We run GPAW with PBEsol at several values of the pressure until the Fermi velocity of Co2PI (P-6m2) lies within 0.1 ×10⁵ m/s of 2.9 ×10⁵ m/s. The crystal structures stem from an earlier relaxation with PBE. Runs are possible only at 0, 5, 10 and 15 GPa, and the search therefore stays within this set.

The first run, at 15 GPa, gives 3.3 ×10⁵ m/s. An extreme setting opens the search, and its result exceeds the target. The remaining candidates therefore all lie on one side. The protocol now runs 10 GPa and records 3.2 ×10⁵ m/s.

The value moves toward the target but falls short, so we go further, to 5 GPa, and obtain 3.1 ×10⁵ m/s. We keep the direction and extend it to 0 GPa. The result is 2.9 ×10⁵ m/s. That meets the tolerance, so no further run is needed.